For MgSn5O6 (P4mm), the pressure that brings the volume per atom to 16.456 Å³ within 0.200 Å³ was sought through calculations with PET-MAD-S 1.6+D3(BJ) in UPET. No settings other than 0, 2, 4, 6 and 8 GPa can be used in the calculations.

At 0 GPa, the first calculation yielded 17.671 Å³. Because pressure lowers the volume per atom, a value that is too high indicates on which side the next setting should lie. Accordingly, 4 GPa was tried, with a result of 15.487 Å³. By a linear estimate, the target is reached at about 2.2 GPa. The run at the nearest setting, 2 GPa, yielded 16.390 Å³. The value agrees with the target of 16.456 Å³ within the tolerance, and the search was therefore stopped after three runs.

All runs are summarized below in chronological order.

\begin{tabular}{lr}
\hline
pressure (GPa) & volume per atom (Å³) \\
\hline
0 & 17.671 \\
4 & 15.487 \\
2 & 16.390 \\
\hline
\end{tabular}